# A search over crystals of space group R3m for a set minimum direct gap

This example searches among 10 crystals of space group R3m. The goal is a minimum direct gap of 2.24 eV, within 0.06 eV. Each run calculates one candidate with PBE in VASP. The table lists the formation energy for each candidate. These values come from earlier calculations.

```
candidate,formation energy (eV/atom)
Al2B3P5,-0.23
LuSc3AlN5,-1.70
AlAgO2,-1.89
Al4Ga3As7,-0.43
Cd5SeS4,-0.63
K2TaNbO6,-2.62
Al4InP5,-0.53
Al5Bi2Sb3,-0.07
SiGeSn2O8,-1.66
Zn3Ga2O6,-1.59
```

Among crystals of space group R3m, a higher formation energy mostly goes with a smaller minimum direct gap. This is known from earlier results, and it guides our choice.

The search begins with Cd5SeS4, which gives 0.68 eV.

Too low. We move to a lower formation energy and choose K2TaNbO6 (-2.62 eV/atom). This gives 2.28 eV.

This is the crystal sought. We found it after two runs.